Screening point defects in crystals that contain zinc for a chosen maximum gap near the Fermi level

Calculations with r2SCAN in the unnamed code, one candidate at a time, are to find which of 12 point defects in crystals that contain zinc has a maximum gap near the Fermi level of 0.56 eV within 0.10 eV. The following table gives, for each candidate, the distance to the site's neighbours obtained in earlier calculations.

| candidate | crystal structure | defect | mean distance to neighbours (Å) |
|---|---|---|---|
| K2MgZnF6 | Fm-3m | 14.3% Tl | 2.2745 |
| Zn2TeSe | P3m1 | I-doped, cell of 36 atoms | 2.8474 |
| ZnSiN2 | I-42d | Li-doped, cell of 32 atoms | 2.0726 |
| HgZnTe2 | I-42d | Sb-doped, cell of 32 atoms | 2.6637 |
| Mg2Zn3O5 | R-3m | Y-doped, cell of 40 atoms | 2.2122 |
| Zn2GaAgSe4 | I-42m | Pb-doped, cell of 32 atoms | 2.7716 |
| ZnGeO3 | Pnma | P-doped, cell of 40 atoms | 2.2700 |
| ZnAl2O4 | spinel | As-doped, cell of 56 atoms | 2.1151 |
| MgZn2Cd2S5 | R3m | Te-doped, cell of 40 atoms | 2.6363 |
| MgZn4CdO6 | Cm | Cl-doped, cell of 24 atoms | 2.4316 |
| Mg2ZnO3 | P-3m1 | Cd-doped, cell of 36 atoms | 2.2158 |
| Mg2ZnCd2HgTe6 | C2 | Bi-doped, cell of 36 atoms | 3.0491 |

In point defects in crystals that contain zinc, as earlier results show, the maximum gap near the Fermi level mostly falls as the distance to the site's neighbours rises, being smaller where the distance to the site's neighbours is larger, and the choice follows this.

The search starts with Y-doped Mg2Zn3O5, which gives 2.52 eV. Too high. Moving to a larger distance to the site's neighbours, the next candidate is Pb-doped Zn2GaAgSe4 (2.7716 Å), which gives 0.57 eV. This crystal is therefore the one sought, found after two runs.